Which biaxial strain in the (001) plane gives YPt3 (Cu3Au type) a Fermi velocity of 4.012 ×10⁵ m/s, within 0.006 ×10⁵ m/s? We answer this with PBEsol calculations in VASP 6.6.1. Here the calculation accepts only a few settings, namely -1, 0, +1 and +2 %.

We start with 0 % and obtain 4.059 ×10⁵ m/s. That is too high, and one run does not show which way to go, so we try +2 %. It gives 3.967 ×10⁵ m/s. If we draw a straight line through the last two results, it hits the target near +1.0 %. At +1 %, the nearest setting, we obtain 4.008 ×10⁵ m/s. This is within the tolerance, so the search stops here.